This search determined the biaxial strain in the (11-20) plane at which the volume per atom of Zn3BeS4 (P3m1) equalled 18.31 Å³ within 0.04 Å³, using r2SCAN in VASP. Only the settings -2, -1, 0, +1 and +2 % were open to calculation.

The search began at +2 %, where the calculation gave 18.76 Å³. The value so far was too high. Since stretching a crystal usually gives it more volume, the next run used +1 %, which gave 18.53 Å³.

A straight line through the last two runs reached the target at about 0.0 %. The nearest available setting, 0 %, gave 18.30 Å³. This was within the tolerance, and the search ended.